The aim is a Drude plasma energy of 9.260 eV for Ag (fcc), within 0.009 eV, by changing the pressure. Each setting was calculated with PBEsol, using GPAW. Keep in mind that we can only run the calculations at 0, 1.5, 3, 4.5 and 6 GPa, so the answer has to be one of those settings.

At 4.5 GPa, the starting point, the result is 9.339 eV. That is too high, and one run alone does not tell which way to go, so the second run is at 6 GPa. It gives 9.380 eV. From the last two runs, a linear estimate gives about 1.6 GPa. Taking the nearest available setting, 1.5 GPa, the result is 9.255 eV. This is close enough to the target of 9.260 eV, and the search ends after three runs.